Using MACE-MPA-0 in MACE 0.3.16, we calculate the mean nearest-neighbour distance of Pd2TeSe3 (P2_1) at several settings of the biaxial strain in the (010) plane, looking for the one that gives 2.5491 Å within 0.0010 Å. Runs are available at 0, +0.8, +1.6 and +2.4 % and at no other settings.

Starting at 0 %, the calculation returns 2.5712 Å. The value from the first run, made at the end of the range, is too high. The remaining settings all lie on one side, so +1.6 % comes next. It yields 2.5586 Å. A straight line through the last two runs reaches the target at about +2.81 %. The nearest available setting is +2.4 %, which gives 2.5490 Å. That result is close enough to 2.5491 Å, and we can stop.